Ionisation energy screening across films that contain hydrogen

Calculations with LDA in VASP, done one candidate at a time, were used to find which of 9 films that contain hydrogen has an ionisation energy of 5.58 eV, within 0.07 eV. Geometries come from an earlier relaxation with PBEsol.

Known band gaps from earlier calculations, per candidate:

```
candidate        crystal structure                     film  band gap (eV)
Sr2Ca2H7Br(010)                  –  14 Å, Br at the surface          2.858
CuH(11-20)                wurtzite                    4.2 Å          0.807
BaTlSiH(11-20)                P3m1                    4.5 Å          0.177
CaH2(110)                 fluorite                    5.7 Å          1.118
SrCaH4(010)                 Pmc2_1                   13.9 Å          2.637
Rb4HCl3(110)                P4/mmm                   16.1 Å          2.772
SrCdSnH2(11-20)               P3m1                   11.9 Å          0.323
Sr2Ca2H7F(010)                   –   14 Å, F at the surface          2.685
Sr2Ca2H7Cl(010)                  –  14 Å, Cl at the surface          2.836
```

Earlier results for films that contain hydrogen show that those with a larger band gap mostly have a higher ionisation energy. That guides the choice here. Starting with Sr2Ca2H7F(010), the ionisation energy comes out as 4.02 eV. Too low. Moving to a larger band gap, I ran Sr2Ca2H7Br(010) (band gap 2.858 eV) and got 5.96 eV. Linear estimate from the last two points: band gap about 2.824 eV. Nearest candidate left: Sr2Ca2H7Cl(010) at 2.836 eV. Result: 5.61 eV. Sr2Ca2H7Cl(010) is on target at 5.61 eV. That took three runs.